Here we search for an effective hole mass of 0.619 mₑ, within 0.040 mₑ, among 13 crystals that contain sulfur. Candidates are calculated one at a time with LDA in GPAW with local orbitals. All calculations start from structures relaxed beforehand with r2SCAN+rVV10.

From earlier calculations we already know the minimum direct gap of every candidate. Here they are:

| candidate | structure | minimum direct gap (eV) |
|---|---|---|
| Sn8Te3Se4S | Pm | 0.707 |
| Ge4Se3S | Pm | 0.882 |
| BePbS2 | P-6m2 | 1.142 |
| GeBi4Te6S | P-3m1 | 0.435 |
| SnPS3 | R-3 | 1.585 |
| Sn4Se3S | Pm | 0.877 |
| Ge4Te2SeS | Pm | 0.314 |
| Sn4Te2SeS | Pm | 0.329 |
| Pb8Te3Se4S | Pm | 0.313 |
| In2Ge2S5 | P-3m1 | 0.686 |
| Ge8Te3Se4S | Pm | 0.653 |
| GeAs4Te6S | P-3m1 | 0.434 |
| SnPbSeS | Amm2 | 0.608 |

Among crystals that contain sulfur, earlier results show the effective hole mass mostly rising with the minimum direct gap: a larger minimum direct gap usually means a larger effective hole mass. This guides the search. For Pb8Te3Se4S, our first candidate, the calculation gives 0.131 mₑ. Too low. Next is In2Ge2S5, whose minimum direct gap is larger, at 0.686 eV. Its result is 0.643 mₑ. This lies within the tolerance of the target, so we have found our crystal.